We look for the thickness of a film with (11-20) faces that brings the mean nearest-neighbour distance of NbN (WC type) to 2.1113 Å, with a tolerance of 0.0004 Å, using PET-OMat-S calculations in UPET 0.3.1. The runs are restricted to 4.4, 5.9, 7.3 and 8.8 Å, and no other settings can be used.

At 5.9 Å, the first calculation gives 2.1124 Å. Since the value is too high and one run cannot indicate the direction, we try 4.4 Å next. This gives 2.1113 Å. That is within the tolerance, so the search finishes after two runs.